**Setting the film height of BiSbTe3 (single layer) by means of biaxial strain in its plane**

This section looks for the biaxial strain in its plane that gives BiSbTe3 (single layer) a film height of 7.707 Å, within 0.020 Å. All runs use PBEsol in VASP 6.6.1. Calculations are available only at -3, -1.5, 0, +1.5 and +3 %.

The first run is at 0 %. It gives 7.468 Å.

The value so far is below the target. The direction of change is not yet known. A second run at -3 % gives 7.708 Å. The result matches the target of 7.707 Å within the tolerance. No further run is needed.